The task is to find the pressure at which ScS (rock salt) has a mean nearest-neighbour distance of 2.563 Å, within 0.003 Å. Each trial is a PBEsol calculation in ABINIT 10.8.3. The calculations can be carried out only at the following settings: 0, 2, 4 and 8 GPa.

The opening run is made at 0 GPa, and it returns 2.573 Å. Our value is too high at this stage. Since pressure usually brings the atoms closer together, the next setting to try is 4 GPa, and it gives 2.544 Å. Drawing a straight line through the two most recent results, we expect the target near 1.4 GPa. We therefore run at 2 GPa, the closest setting to hand, and obtain 2.558 Å. The search therefore ends without a setting that satisfies the tolerance. Settings 0 GPa and 2 GPa are neighbours and their results bracket 2.563 Å, yet both miss it by too much. The best we can offer is 2 GPa, with 2.558 Å, and a linear estimate puts the target at about 1.3 GPa.